The question here is at which share of S replaced by Se the band gap of Na2S (antifluorite) reaches 3.24 eV, within 0.03 eV. We answer it with HSE06 calculations in VASP 6.6.1. We started from structures that had been relaxed with PBEsol. Calculations are possible at 0, 25, 50, 75 and 100 %, and at no other settings.

To begin, we calculate at 100 %. The result is 3.05 eV.

With the first run at the end of the range already too low, every remaining candidate lies on one side. The workflow picks 50 % and obtains 3.24 eV. This meets the target within the tolerance. The search took two runs in total.